**Searching among crystals of space group Amm2 for a crystal with a chosen formation energy**

Among 9 crystals of space group Amm2, one with a formation energy of -0.71 eV/atom within 0.04 eV/atom is sought. The calculations use r2SCAN in the unnamed plane-wave code, one candidate at a time. Earlier calculations already provide mean nearest-neighbour distance for all candidates, summarised in this table.

| candidate | mean nearest-neighbour distance (Å) |
|---|---|
| ZrW2MoN2 | 2.058 |
| AlInBi2 | 3.016 |
| Ta3W2N5 | 2.207 |
| Al3CoNiCu | 2.399 |
| ThLa2Cd3Ir3 | 2.891 |
| Al4AsP3 | 2.382 |
| Cu2AgSn | 2.693 |
| TaNbO5 | 1.929 |
| BaSrCu2Ge6 | 2.672 |

In earlier results for crystals of space group Amm2, mean nearest-neighbour distance and formation energy mostly rise together: a larger mean nearest-neighbour distance goes with a higher formation energy. This guides the choice.

For the first candidate, ThLa2Cd3Ir3, the formation energy comes out at -0.63 eV/atom. Since the result is too high, Cu2AgSn is chosen next for its smaller mean nearest-neighbour distance of 2.693 Å, and it gives 0.10 eV/atom. Contrary to the rule of thumb, the value for Cu2AgSn lies further off, so mean nearest-neighbour distance does not settle everything. The search goes on from here. Since the result is above the target, Al4AsP3 is chosen next for its smaller mean nearest-neighbour distance of 2.382 Å. Its result is -0.71 eV/atom. This crystal is the one that was looked for, and the search ends here.